The question considered here is which biaxial strain in the (001) plane gives RbMnF3 (cubic perovskite) a mean nearest-neighbour distance of 2.291 Å, to within 0.001 Å. It is answered with r2SCAN calculations carried out in VASP. The set of settings at which calculations were possible is limited to 0, +0.8, +1.6 and +2.4 %.

At 0 %, the initial run yields 2.288 Å.

The value obtained so far is too low. Since stretching a crystal usually moves its atoms apart, the next run uses +0.8 %, which gives 2.291 Å.

This lies within the tolerance around the target of 2.291 Å, and the search ends after two runs.